This section looks at the lattice parameter a of KBr (rock salt). We look for the share of K replaced by Rb where it equals 6.7804 Å, within 0.0100 Å. All runs use PET-OMAD-S in UPET. Only the following settings are possible for the runs: 0, 25, 50, 75 and 100 %.

We start at 50 %. The result is 6.7126 Å. This is below the target. We cannot yet tell which way to move. A second run at 100 % gives 6.8448 Å. We draw a straight line through the last two results. It meets the target at about 76 %. So we run at 75 %, the closest available setting, and get 6.7813 Å. This result is within the tolerance. The search took three runs in total.